One by one, 11 crystals that contain magnesium are calculated with LDA in the unnamed plane-wave code, with the goal of finding a volume per atom of 20.7 Å³ within 0.6 Å³.

Each candidate's mean atomic mass, known beforehand, appears in the table below.

| candidate | structure | mean atomic mass (u) |
|---|---|---|
| MgAl2C2 | P-3m1 | 20.5 |
| MgO | wurtzite | 20.2 |
| Mg3Te | I4/mmm | 50.1 |
| MgPH6NO5 | Pmn2_1 | 11.1 |
| KMgF3 | cubic perovskite | 24.1 |
| MgS | CsCl type | 28.2 |
| MgS | rock salt | 28.2 |
| MgSe | rock salt | 51.6 |
| CsMgBiO3 | R3m | 69.0 |
| MgTe | zinc blende | 76.0 |
| MgTe | NiAs type | 76.0 |

Among crystals that contain magnesium, a higher mean atomic mass has mostly gone together with a larger volume per atom in earlier results, and the search makes use of this.

1. For MgO, the first candidate, the calculated volume per atom is 11.4 Å³.
2. Since the value is too low, we move to a crystal with a higher mean atomic mass, namely MgSe at 51.6 u. Its result is 19.6 Å³.
3. This is too low, so a crystal with a higher mean atomic mass is chosen next: CsMgBiO3, with a mean atomic mass of 69.0 u. It gives 21.5 Å³.

After three runs, the search closes without finding the crystal it was looking for. Judging from the results and the guiding rule, that crystal should have a mean atomic mass somewhere between 51.6 u and 69.0 u, yet no remaining candidate lies in this interval. The nearest value obtained was 21.5 Å³, for CsMgBiO3.